# Searching crystals of the CsCl type that contain iridium for a target lattice parameter a

Among 8 crystals of the CsCl type that contain iridium, you look for a lattice parameter a of 3.19 Å, with a tolerance of 0.01 Å. The calculations run one by one in MACE with MACE-MPA-0. You start from the known mean atomic masses of the candidates, listed below.

```
candidate  mean atomic mass (u)
IrSi                        110
AlIr                        110
MnIr                        124
PtIr                        194
IrW                         188
AuIr                        195
ZrIr                        142
IrRu                        147
```

Among crystals of the CsCl type that contain iridium, those with a higher mean atomic mass mostly have a larger lattice parameter a in earlier results, and this guides our choice.

The first candidate is PtIr, and its lattice parameter a comes out as 3.15 Å. That is too low, so the next candidate has a higher mean atomic mass: AuIr, with 195 u. It gives 3.19 Å. The value is close enough to 3.19 Å, so this crystal is the answer.